Which of these 9 crystals that contain indium reaches a formation energy of -0.3970 eV/atom (within 0.0300 eV/atom)? We check one candidate after another with PBEsol calculations in Quantum ESPRESSO. For each candidate the mean atomic mass is already available:

| candidate | mean atomic mass (u) |
|---|---|
| In2AuSb2 (P2/c) | 134.0 |
| Al2In2SbAsP2 (Pmm2) | 67.8 |
| In3SbAs2 (Cm) | 102.7 |
| MgIn3 (Cmmm) | 92.2 |
| ScIn3Si4O14 (C2) | 33.0 |
| Al3In2BN6 (Cm) | 33.8 |
| Ga3InB2As6 (P3m1) | 66.3 |
| YAl2Ga4InN8 (Cm) | 40.5 |
| AlGaInP3 (Pc) | 50.7 |

To choose among the candidates, we lean on earlier results for crystals that contain indium. In those, a higher mean atomic mass mostly came with a higher formation energy.

We start with Ga3InB2As6, which gives 0.0383 eV/atom. The result is above the target, so we move to a lower mean atomic mass and try AlGaInP3, at 50.7 u. It gives -0.3812 eV/atom. This crystal meets the target of -0.3970 eV/atom within the tolerance, and the search ends.